Problem: which of the 16 crystals that contain lead has a band gap of 3.81 eV, to within 0.10 eV? The band gap is calculated with HSE06@PBE in GPAW 26.7.0, one candidate at a time. Structural relaxation had been carried out beforehand with PBEsol.

For every candidate the mean atomic mass is known in advance:

| candidate | structure | mean atomic mass (u) |
|---|---|---|
| PbBr2 | rutile | 122.3 |
| ZnPbSeS | P3m1 | 95.9 |
| PbBr2 | fluorite | 122.3 |
| Pb2Bi2Te5 | Cm | 163.4 |
| ZrPbSeO2 | P4/mmm | 81.9 |
| Cs2SnPbIBr5 | Pmmm | 111.8 |
| CdPb5Se6 | C2/m | 135.2 |
| CsPbF3 | cubic perovskite | 79.4 |
| SrPb3F8 | Pm-3m | 71.8 |
| ZrSnPb2O6 | I4/m | 72.0 |
| Zn5PbSe4S2 | Cm | 76.2 |
| CaLiNbPbO6 | F-43m | 44.3 |
| CaPbSe2 | P4/mmm | 101.3 |
| ZrHfPb2O6 | I4mm | 78.0 |
| Mg4SiPbO8 | F-43m | 32.9 |
| SnPbO3 | R32 | 74.8 |

We are guided by earlier results for crystals that contain lead: where the mean atomic mass is higher, the band gap is mostly smaller.

1. We begin with Zn5PbSe4S2, which gives 1.66 eV.
2. Too low, so CaLiNbPbO6 is tried next, with its lower mean atomic mass of 44.3 u. Result: 3.84 eV.

We have found the crystal matching 3.81 eV, after two runs.